The question is which of 11 crystals of space group R3 that contain oxygen has a band gap within 0.10 eV of 2.58 eV. Calculations with PBE+D3 in SIESTA 5.4.2 are made for one candidate after another. For each candidate, the volume per atom is available from earlier calculations. The table that follows gives these values.

| candidate | volume per atom (Å³) |
|---|---|
| Lu2AlGaO6 | 10.910 |
| Al2GaInO6 | 9.951 |
| AlGa2InO6 | 10.379 |
| MgZnGe2O6 | 10.225 |
| MgZnSi2O6 | 9.130 |
| AlGaIn2O6 | 10.971 |
| MgZnSiGeO6 | 9.646 |
| ZnPO3 | 13.744 |
| ZnCdP2O6 | 14.283 |
| MgZnSn2O6 | 11.856 |
| CdPO3 | 15.915 |

The choice of candidates rests on earlier results for crystals of space group R3 that contain oxygen. In these, the band gap is mostly smaller where the volume per atom is larger. The first candidate is MgZnSi2O6. Its band gap comes out as 4.50 eV. Since the result is too high, ZnPO3 is chosen next for its larger volume per atom of 13.744 Å³. It yields 1.76 eV. A straight line through the last two points indicates a volume per atom of about 12.363 Å³, and MgZnSn2O6, whose volume per atom of 11.856 Å³ is the nearest among the rest, returns 1.66 eV. The result for MgZnSn2O6 runs against the expected trend. Thus the volume per atom is not the only factor. Being below the target, this calls for a candidate with a smaller volume per atom. Al2GaInO6, at 9.951 Å³, gives 2.76 eV. Line through the last two results: volume per atom ≈ 10.263 Å³. Nearest candidate left is MgZnGe2O6 at 10.225 Å³. It gives 2.59 eV. This crystal is therefore the one that was sought.